**Searching antimony-doped crystals for the desired change in volume per atom**

Which of 11 antimony-doped crystals has a change in volume per atom of 2.594 %, within 0.100 %? The candidates were calculated one at a time with PET-OMAD-S in UPET to answer this.

For each candidate, the distance to the site's neighbours is already known from previous calculations and is shown below.

```
candidate   crystal structure                      defect  mean distance to neighbours (Å)
SiGe4Sn3                P-43m  Sb-doped, cell of 32 atoms                           2.6794
Si3Ge2                     Cm  Sb-doped, cell of 30 atoms                           2.5929
Cd3HgSe2S2               Pmm2  Sb-doped, cell of 32 atoms                           2.6944
TiCd2SnO6                  R3  Sb-doped, cell of 40 atoms                           2.2959
TaWSi3Ge                 Amm2  Sb-doped, cell of 36 atoms                           2.7609
Si3GeSn                    Cm  Sb-doped, cell of 30 atoms                           2.6003
Si5Ge3                    R3m  Sb-doped, cell of 32 atoms                           2.5774
SrSi2               CdI2 type  Sb-doped, cell of 27 atoms                           2.6467
Pt3Pb              Cu3Au type  Sb-doped, cell of 32 atoms                           2.8421
NbO                     Pm-3m  Sb-doped, cell of 24 atoms                           2.2316
HfSnTe2S2                Imma  Sb-doped, cell of 24 atoms                           2.9514
```

Since earlier results for antimony-doped crystals mostly pair a larger distance to the site's neighbours with a smaller change in volume per atom, candidates were chosen with this in mind.

The first candidate is Sb-doped Si5Ge3, whose change in volume per atom comes out as 1.625 %.

Since the result lies below the target, the next candidate has a smaller distance to the site's neighbours. It is Sb-doped TiCd2SnO6, at 2.2959 Å, and it gives 0.676 %.

That Sb-doped TiCd2SnO6 moves the result away from the target shows that the distance to the site's neighbours is not the only factor at work, and the search carries on. Being too low, the result leads to Sb-doped NbO, a candidate with a smaller distance to the site's neighbours of 2.2316 Å. Its calculation gives 2.527 %.

The value is close enough to 2.594 % to identify this crystal as the one sought, after three runs.